We now use GPAW and PBEsol to find out at what share of S replaced by Se the formation energy of ZrHfS4 (single layer) comes to −1.39 eV/atom, allowing a tolerance of 0.01 eV/atom. You cannot pick any setting you like, though. A run can be carried out at 0, 25, 50, 75 and 100 % only.

A first run at 0 % returns −1.59 eV/atom. Our first run sat at one end of the range of settings, and the value it gave was too low. The only way forward is towards the other end, so we try 25 % next and obtain −1.52 eV/atom. A linear estimate from the last two runs points to about 71 %. The nearest setting we can use is 75 %, and it gives −1.39 eV/atom. That falls within the tolerance, and the search is complete.